Goal: a bulk modulus of 71.43 GPa, within 1.00 GPa. Candidates: 9 crystals that contain arsenic. Method: PBEsol in GPAW, one candidate per run.

The volume per atom of every candidate is known from earlier calculations. Here they are.

```
candidate    structure  volume per atom (Å³)
Al4As3P           Amm2                 22.32
AlGa3SbAs3          Cm                 24.33
AlGa5As6          P3m1                 23.02
RbSn2AsBr2       P-6m2                 31.04
Al2GaSbAs2       I-4m2                 24.95
SrSiAs2          I-42d                 24.81
NbAs2             C2/m                 17.70
Ca3Ag3As2P       P-62m                 20.17
CdSnAsP     I2_12_12_1                 26.36
```

Among crystals that contain arsenic, earlier results link volume per atom and bulk modulus. A larger volume per atom mostly means a lower bulk modulus. We pick candidates on that basis.

Start with CdSnAsP. The result is 60.11 GPa. This is too low, so we need a smaller volume per atom. Al2GaSbAs2 has 24.95 Å³. Its result is 64.47 GPa. A linear estimate from the last two results gives a volume per atom of about 22.70 Å³. The closest remaining candidate is AlGa5As6 (23.02 Å³). Its result is 71.39 GPa. This crystal matches the target. The search ends.